Search over share of Ga replaced by In for a target formation energy in AlGa3O6 (Cm)

At which share of Ga replaced by In does the formation energy of AlGa3O6 (Cm) come to −2.2936 eV/atom, within 0.0200 eV/atom? The question was answered with r2SCAN calculations carried out in the unnamed code. Runs are available at 0, 33.3, 66.7 and 100 % and at no other settings, which means the setting in question can only be one of these.

Starting at 66.7 %, the calculation gives −2.1474 eV/atom.

As the result is too high and the direction of change is not yet known, the next run is placed at 0 %, which yields −2.3885 eV/atom.

From a straight line through the last two runs, the target should be reached at about 26 %. The next run is therefore made at 33.3 %, the nearest setting available, and gives −2.2885 eV/atom.

That is close enough to −2.2936 eV/atom to fall within the tolerance, and no further runs were needed.

Taken together, the runs described above are summarized below in the order of their execution.

| share replaced (%) | formation energy (eV/atom) |
|---|---|
| 66.7 | −2.1474 |
| 0 | −2.3885 |
| 33.3 | −2.2885 |